The task is to find a crystal with an elastic constant C11 of 352 GPa, within 9 GPa, among 12 crystals that contain niobium. The elastic constant C11 of each candidate is computed separately with PET-OMat-S in UPET.

The formation energy of each candidate is known from earlier calculations and is listed below.

```
candidate     structure  formation energy (eV/atom)
Nb3Co7W3            R3m                      −0.102
Nb2W2CN            P4mm                      −0.477
TiNb3Co8          P-4m2                      −0.195
Ta3NbN2            P3m1                      −0.829
TiNbAl2Co4         R-3m                      −0.524
Nb5Mo3              R32                       0.082
NbIr3        Cu3Au type                      −0.589
Cs3NbAl2Ge3       P-62m                       0.161
NbWSi             P-62m                      −0.417
Ti2NbN3          I4/mmm                      −1.480
TiTaNb2C2          P3m1                      −0.571
TiNb2CN2         I4/mmm                      −1.026
```

Earlier results for crystals that contain niobium show that those with a higher formation energy mostly have a lower elastic constant C11. This guides the choice of the next candidate.

The first run concerns TiNb2CN2 and gives 500 GPa.

This result is too high. A crystal with a higher formation energy is tried next. That is NbWSi, with a formation energy of −0.417 eV/atom. It gives 375 GPa.

The line through the two most recent results reaches the target near a formation energy of −0.305 eV/atom. We take TiNb3Co8 (−0.195 eV/atom) and obtain 353 GPa.

This is the required crystal. The search took three runs.